## Finding the strain along [100] under uniaxial stress that gives La3NbO7 (Cmcm) the wanted minimum direct gap

The question here is at which strain along [100] under uniaxial stress the minimum direct gap of La3NbO7 (Cmcm) reaches 2.923 eV, within 0.008 eV. I answer it with calculations using PBE in VASP 6.6.1. Runs are possible only at the following settings: -4.5, -3, -1.5 and 0 %.

The first run, at 0 %, gives 3.079 eV. The value from the first run, taken at an end of the range, was too high. The settings left to try all lie on the same side of it. Of these, -1.5 % is next, with a result of 3.075 eV. Closer, but not there yet. I continue to -3 % and get 3.010 eV. A straight line through the last two runs reaches the target at about -5.0 %. The nearest available setting is -4.5 %, which gives 2.928 eV. This lies within the tolerance of the target, so the search ends here.

The table below lists all runs described above, in the order in which they were made.

| strain (%) | minimum direct gap (eV) |
|---|---|
| 0 | 3.079 |
| -1.5 | 3.075 |
| -3 | 3.010 |
| -4.5 | 2.928 |